We calculate the volume per atom of Sc2AlGaO6 (Cm) with PET-OMat-S in UPET 0.3.1 at several values of the biaxial strain in the (010) plane, and stop when it reaches 11.73 Å³ within 0.04 Å³. At present the workflow accepts just the settings -2.4, -1.2, 0, +1.2 and +2.4 %.

The first result is 11.32 Å³, at 0 %. The last run leaves the value too low. It is known that stretching a crystal usually gives it more volume. Accordingly, the next run takes +1.2 %, giving 11.53 Å³. A straight line through the last two runs reaches the target at about +2.3 %. The nearest available setting is +2.4 %, and it gives 11.74 Å³. The value is close enough to 11.73 Å³, so no further runs follow.